ZrHf2TiO8 (P-42m): finding the biaxial strain in the (001) plane that gives the wanted in-plane stress

We want the in-plane stress of ZrHf2TiO8 (P-42m) to be 2.8 GPa, give or take 0.6 GPa. The setting we change is the biaxial strain in the (001) plane. Each run is a PET-OMat-S calculation in UPET. The calculations can be done at -1.5, -0.75, +0.75 and +1.5 %. No other settings are available.

The first run, at −1.5 %, gives −6.2 GPa.

The last value was too low. Since more stretching needs more tensile stress, the right move is toward +0.75 %. The result there is 3.0 GPa.

That is within the tolerance, so the search stops here.